The question here is at which biaxial strain in the (001) plane the mean nearest-neighbour distance of Si2GeN4 (P2_1/m) reaches 1.7309 Å, within 0.0010 Å. Calculations with PBEsol in VASP are used to answer it. Only the settings -3, -1.5, 0, +1.5 and +3 % can be used for the calculations.

We start at -1.5 %, which gives 1.7414 Å. The value so far is too high. Since stretching a crystal usually moves its atoms apart, the next run moves to -3 %, which gives 1.7315 Å. This meets the tolerance, and no further runs are needed.